Screening crystals of space group C2 for a required band gap

Target: a band gap of 1.7 eV, within 0.1 eV. Candidates: 12 crystals of space group C2. Method: r2SCAN in VASP 6.6.1, one crystal per run. The candidates and their known mean atomic mass are listed below.

| candidate | mean atomic mass (u) |
|---|---|
| Cu4PdSn | 79.9 |
| Mg3ZnC4N8 | 18.6 |
| Ga2Cu2Te3S | 85.2 |
| CdAg2SiSe2S2 | 72.3 |
| Zn2Ge2AsP3 | 55.5 |
| Fe2Se2S | 60.3 |
| CuPt | 129.3 |
| Ta4Ru3Os | 152.2 |
| Al3GaIn2Sb2As4 | 77.0 |
| SiGe7Sn2C10 | 44.7 |
| In2CdSe2S2 | 80.6 |
| ZnCd6Hg3Te8Se2 | 126.0 |

For crystals of space group C2, previous results indicate that the band gap mostly falls as the mean atomic mass rises: a higher mean atomic mass tends to mean a smaller band gap. The choice of candidate follows this trend.

The first candidate is Al3GaIn2Sb2As4, and its band gap comes out at 0.7 eV. The result falls short, so we pick SiGe7Sn2C10, with a lower mean atomic mass of 44.7 u. Its result is 1.7 eV. This crystal falls within the tolerance of the target, so the search ends with it.